## A target formation energy among crystals that contain tantalum

Among 13 crystals that contain tantalum, one with a formation energy of -2.629 eV/atom, within 0.090 eV/atom, is sought. Candidates are calculated one at a time with PBEsol in VASP. Each candidate's mean nearest-neighbour distance is known from earlier calculations and appears in the following table.

```
candidate,structure,mean nearest-neighbour distance (Å)
Ta2SeC,Imm2,2.3561
HfTaSi2,P2_1/m,2.5267
ScTaSbP,P-6m2,2.5942
Li2MgTa2O7,I4/mmm,2.0178
ZrTaZnPt,P4mm,2.7806
TiTaVN3,P-6,2.0016
TaAsS4,Cmmm,2.4306
ZrTa3Si4,Cmc2_1,2.5141
KLaTaFeO6,F-43m,2.1361
TaNiSi2,Pmm2,2.4076
TaNbAsP,Pc,2.5401
LuTaO4,C2/c,1.9604
TaRuP2,Pmm2,2.4400
```

Earlier results for crystals that contain tantalum link mean nearest-neighbour distance and formation energy: where the mean nearest-neighbour distance is larger, the formation energy is mostly higher. This rule guides the search.

The search starts with Ta2SeC, which gives -0.411 eV/atom.

Too high, so the search moves to a smaller mean nearest-neighbour distance. LuTaO4, at 1.9604 Å, gives -3.313 eV/atom.

By a straight line through the last two results, the target lies at a mean nearest-neighbour distance of roughly 2.0537 Å. Next is Li2MgTa2O7 (2.0178 Å), with a result of -2.610 eV/atom.

Its result matches the target of -2.629 eV/atom within the tolerance, and the search stops after three runs.